Using the unnamed code with PBEsol, I determine which of 10 crystals that contain cadmium has a bulk modulus of 53.5 GPa, to within 2.0 GPa, by calculating one candidate after another. Known values of the formation energy, from earlier calculations, for each candidate:

| candidate | formation energy (eV/atom) |
|---|---|
| Cd6SeS5 (P31m) | -0.6309 |
| Mg2Zn2CdS5 (Imm2) | -1.0176 |
| K2ZnCdAs2 (P-6m2) | -0.3856 |
| K2ZnCdSb2 (P-6m2) | -0.3436 |
| Cd6SeS5 (P-62m) | -0.5018 |
| InCd2AgSe4 (I-42m) | -0.4681 |
| CdSO4 (Pmn2_1) | -1.4426 |
| CdO (wurtzite) | -1.0156 |
| Zn2Cd2TeSe2S (P3m1) | -0.5336 |
| MgZn2Cd3Te6 (P31m) | -0.4473 |

Earlier results for crystals that contain cadmium show that those with a higher formation energy mostly have a lower bulk modulus. I use this to guide the choice of the next candidate.

I begin with MgZn2Cd3Te6 and obtain a bulk modulus of 42.5 GPa.

With the result below the target, I go to a lower formation energy and calculate Cd6SeS5 (P31m) (-0.6309 eV/atom). It gives 59.5 GPa.

Drawing a straight line through the last two results gives a formation energy of about -0.5661 eV/atom for the target. Of those left, Zn2Cd2TeSe2S is closest, at -0.5336 eV/atom. The result is 54.5 GPa.

The result is close enough to 53.5 GPa, so this crystal is my answer.